Which of 10 crystals that contain magnesium has a maximum zone-centre phonon frequency without LO shift of 306 cm⁻¹, within 10 cm⁻¹? To find out, the maximum zone-centre phonon frequency without LO shift is calculated with SevenNet-l3i5 in SevenNet, one candidate at a time.

For every candidate, the bulk modulus is known from previous calculations, as the following table shows.

| candidate | bulk modulus (GPa) |
|---|---|
| Mg4HfSnO8 (P2/m) | 131 |
| MgZnNi (Imma) | 103 |
| Li4Mg2GaAu (R3m) | 39 |
| MgTiO3 (cubic perovskite) | 185 |
| MgHg3O4 (Pm) | 90 |
| MgZnPt (Imma) | 121 |
| MgZnTe2 (P3m1) | 38 |
| Mg2Pt3O8 (R-3m) | 117 |
| MgGaInS4 (R3m) | 65 |
| Mg2Cu3O5 (C2/m) | 129 |

Earlier results for crystals that contain magnesium offer a useful guide: among them, a higher bulk modulus mostly goes with a higher maximum zone-centre phonon frequency without LO shift. That pattern shapes the choice of which candidate to try.

1. For Mg2Pt3O8, the first crystal tried, the result is 626 cm⁻¹.
2. Since the value is above the target, the search moves to a crystal with a lower bulk modulus, namely MgZnTe2 (38 GPa), which gives 230 cm⁻¹.
3. On a linear estimate from the last two results, the target lies at a bulk modulus near 53 GPa. MgGaInS4, with 65 GPa, is the closest of the remaining crystals and gives 368 cm⁻¹.
4. Joining the last two results with a straight line points to a bulk modulus of about 53 GPa. Among those still untried, Li4Mg2GaAu (39 GPa) is nearest, and its result is 330 cm⁻¹.

The search closes here with nothing found. The results so far, read together with the rule that guided each choice, place the wanted bulk modulus between 38 GPa and 39 GPa. No candidate left to try lies in that range, and the closest any result came was Li4Mg2GaAu's 330 cm⁻¹.